Using PBEsol in VASP 6.6.1, we look for the pressure at which the maximum zone-centre phonon frequency without LO shift of SrCl2 (fluorite) equals 190.64 cm⁻¹ to within 2.00 cm⁻¹. We can run the calculation at 0, 1.5, 3 and 4.5 GPa, and at no other setting.

The search begins at 0 GPa, with a result of 179.90 cm⁻¹.

Because the first run already sat at the end of the range and came out too low, every remaining setting lies on one side of it. We therefore continued with 1.5 GPa and obtained 191.75 cm⁻¹. With this result inside the tolerance, the search is complete. It took two runs in total.